### Matching a target formation energy within crystals that contain tantalum

Goal: among 10 crystals that contain tantalum, one with a formation energy of -0.2314 eV/atom, within 0.0400 eV/atom. Candidates run one by one with BEEF-vdW in VASP 6.6.1.

The table gives the mean nearest-neighbour distance of each candidate, taken from earlier calculations.

| candidate | structure | mean nearest-neighbour distance (Å) |
|---|---|---|
| TaNbGa2O8 | Cm | 1.9010 |
| HfTa3CN3 | Pm-3m | 2.2321 |
| TaAlMoC | P6_3mc | 2.3022 |
| Hf2TaC3 | I4/mmm | 2.2615 |
| TiTaRu2 | Heusler | 2.7148 |
| TiTaAlW | P4mm | 2.7701 |
| TaCu2 | P6/mmm | 2.5362 |
| Ta3Pt | Pm-3n | 2.6766 |
| Ta3Co2Cu | P4/mmm | 2.6873 |
| ZrTaAlC | P6_3mc | 2.3902 |

In earlier results for crystals that contain tantalum, the formation energy is mostly higher when the mean nearest-neighbour distance is larger. This is used to pick candidates.

The first candidate, Ta3Pt, gives -0.3694 eV/atom. The value lies below the target, and a candidate with a larger mean nearest-neighbour distance is taken: TiTaRu2 (2.7148 Å), which gives -0.5439 eV/atom. The result for TiTaRu2 goes the wrong way. Mean nearest-neighbour distance does not decide everything. Search goes on. As the result lies below the target, the next choice is TiTaAlW, with a larger mean nearest-neighbour distance of 2.7701 Å. It gives -0.2152 eV/atom. That meets the target. The search ends with this crystal after three runs.